## Which of the crystals of space group P-43m has the wanted maximum zone-centre phonon frequency without LO shift?

We look for a maximum zone-centre phonon frequency without LO shift of 836.44 cm⁻¹, to within 10.00 cm⁻¹, among 14 crystals of space group P-43m, calculating the candidates one by one with PBEsol in GPAW. For each candidate, the bulk modulus is available from previous calculations and is listed below.

```
candidate   bulk modulus (GPa)
Ge3C5                      225
Mg4Se3S                     50
Al4Sb3As                    58
Rb4SnS4                     17
Ge7Sn                       63
SrLi3GaTe4                  32
Li3GaPbTe4                  33
Zn3CdO4                    134
AlIn3As4                    61
Ga3AlAs4                    71
Al4SbAs3                    66
Al4As3P                     76
Si3Sn5                      55
Mg3Ag2Te4                   41
```

Previous results for crystals of space group P-43m point to a simple trend, in which those with a higher bulk modulus mostly also have a higher maximum zone-centre phonon frequency without LO shift. The choice of candidates follows this trend.

Al4As3P goes first, with a maximum zone-centre phonon frequency without LO shift of 395.50 cm⁻¹.

Too low, so we move to a higher bulk modulus and try Ge3C5 (225 GPa). Its result is 835.20 cm⁻¹.

Its value matches the target of 836.44 cm⁻¹ within the tolerance, so this is the crystal the search was meant to find.